### Targeting a given Young's modulus within crystals of space group P2/m

Among 10 crystals of space group P2/m, we seek one whose Young's modulus is 158.4 GPa within 10.0 GPa, calculating candidates one by one with PET-OMAD-S in UPET.

Earlier calculations provide the volume per atom of all candidates, as summarized below.

| candidate | volume per atom (Å³) |
|---|---|
| TaNbN2 | 10.50 |
| W3MoSi8 | 13.35 |
| Al2CuPt | 13.96 |
| Hf3CN2 | 11.65 |
| Zr4Si3Ge | 17.89 |
| Sc8AlInN10 | 11.01 |
| Al5Cd | 17.23 |
| Al2CuAu | 14.77 |
| YSc5N6 | 11.67 |
| ScAl2InN4 | 10.05 |

Among crystals of space group P2/m, a larger volume per atom mostly goes with a lower Young's modulus, according to earlier results. The search uses this trend to pick the next candidate. Al2CuAu comes first and gives 131.0 GPa. With the result below the target, the search moves to a smaller volume per atom and takes Al2CuPt (13.96 Å³), which gives 154.1 GPa. This is the crystal sought, and the search ends.